For Ti2Ta2NbC5 (R3m), I searched for the strain along [0001] under uniaxial stress that gives a density of 9.50 g/cm³ within 0.01 g/cm³, using MACE-MPA-0 in MACE. The setting can only take the values -3, -2, -1 and 0 %.

I began at 0 % and got 9.37 g/cm³. Current result: too low. Stretching a crystal usually lowers its density, so the correction points one way, and -1 % is the next run. It gives 9.42 g/cm³. A straight-line estimate through the last two runs gives about -2.6 %. Running the nearest setting, -3 %, yields 9.50 g/cm³. That is within the tolerance of the target, so the search stops here after three runs.